Calculations with PBE in the unnamed code show at which biaxial strain in the (001) plane the maximum zone-centre phonon frequency without LO shift of ZrZnAgC2 (I-4m2) comes to 614.10 cm⁻¹, within 0.60 cm⁻¹. Only the settings -2.4, -1.6, -0.8 and 0 % are available for runs.

A first run at 0 % gives 605.17 cm⁻¹.

The search started from an extreme setting. That run gave a value that was too low. All remaining settings therefore lie on one side. The next choice was -1.6 %, which gave 613.71 cm⁻¹. The value falls within the tolerance. The search took two runs in all.